**Tuning the volume per atom of Ni2Pt (Immm) by changing the strain along [100] under uniaxial stress**

The task was to find the strain along [100] under uniaxial stress that brought the volume per atom of Ni2Pt (Immm) to 12.18 Å³, within 0.01 Å³. Each run was an MEAM calculation done in LAMMPS. We restricted ourselves to -3, -2, -1 and 0 %, because no calculations could be carried out at any other setting.

At 0 %, the first calculation gave 12.29 Å³. At this point the value was too high. We knew that stretching a crystal usually gives it more volume, so we chose -1 % as the next setting, on the side that this pointed to. It gave 12.25 Å³.

The last two runs defined a straight line, which met the target at about -2.8 %. We chose -3 % as the nearest setting, and it gave 12.18 Å³. That result fell within the tolerance of the target, and we ended the search after three runs.